Using LDA in SIESTA, the ionisation energy was computed candidate by candidate to find, among 9 films that contain silicon, one at 4.969 eV within 0.200 eV. The crystal structures had been relaxed with r2SCAN before these calculations. Values of the band gap from earlier calculations were available for all candidates and are given below.

| candidate | crystal structure | film | band gap (eV) |
|---|---|---|---|
| SiO2(100) | rutile | 4.2 Å | 4.681 |
| ZnSiN2(100) | Pna2_1 | 10.5 Å | 2.135 |
| Zn2SiO4(010) | Pbam | 9.4 Å | 2.308 |
| SiGe(10-10) | wurtzite | 6.8 Å, H-capped | 1.062 |
| Si5Sn(010) | Imm2 | 11.9 Å, H-capped | 0.554 |
| SnSiO4(110) | C222_1 | 5.1 Å | 2.628 |
| CaLi2SiO4(100) | I-42m | 5.0 Å | 3.441 |
| CuSiAsS(11-20) | R3m | 9.4 Å | 0.339 |
| SiC(100) | C2/m | 19.9 Å | 0.569 |

Earlier results for films that contain silicon showed that those with a larger band gap mostly had a higher ionisation energy. This trend guided the choice of candidates.

1. First, 5.777 eV was obtained for Zn2SiO4(010).
2. The result exceeded the target, so a candidate with a smaller band gap was calculated next. For ZnSiN2(100), with 2.135 eV, the result was 5.598 eV.
3. This result was too high, so a crystal with a smaller band gap was taken next: SiGe(10-10), with 1.062 eV, gave 4.624 eV.

The search terminated after three runs without identifying the wanted crystal. Its band gap was constrained by the results and the guiding rule to lie between 1.062 eV and 2.135 eV, yet the untried candidates all lay outside this range. The result closest to it was 4.624 eV, obtained for SiGe(10-10).